This section describes a search among 12 crystals that contain nitrogen for a density of 8.101 g/cm³ (tolerance 0.200 g/cm³). Candidates were calculated sequentially with SevenNet-l3i5 in SevenNet. The table below lists the candidates together with their mean atomic mass, which is known in advance.

```json
[
  {"candidate": "AlIn2BN4", "structure": "I-4", "mean atomic mass (u)": 40.43},
  {"candidate": "HfVN2", "structure": "P-6m2", "mean atomic mass (u)": 64.36},
  {"candidate": "Ga2InN3", "structure": "Cmc2_1", "mean atomic mass (u)": 49.38},
  {"candidate": "HfNbCN", "structure": "P4/mmm", "mean atomic mass (u)": 74.35},
  {"candidate": "WMoN2", "structure": "P-6m2", "mean atomic mass (u)": 76.95},
  {"candidate": "HfTiVN3", "structure": "P3m1", "mean atomic mass (u)": 53.22},
  {"candidate": "Al2GaInN4", "structure": "I-4", "mean atomic mass (u)": 36.82},
  {"candidate": "TaNbCN", "structure": "C2", "mean atomic mass (u)": 74.97},
  {"candidate": "NbN", "structure": "I4_1md", "mean atomic mass (u)": 53.46},
  {"candidate": "ScInN2", "structure": "C2/m", "mean atomic mass (u)": 46.95},
  {"candidate": "TiMo3CN3", "structure": "P3m1", "mean atomic mass (u)": 48.72},
  {"candidate": "HfVCN", "structure": "P3m1", "mean atomic mass (u)": 63.86}
]
```

Previous results for crystals that contain nitrogen show a general tendency for the density to be higher when the mean atomic mass is higher, and candidates were chosen with this in mind.

The first calculation, for TaNbCN, yields a density of 10.938 g/cm³.

The value lies above the target. The next candidate, NbN, has a lower mean atomic mass of 53.46 u and yields 8.016 g/cm³.

This crystal is therefore the one sought, and the search ends here.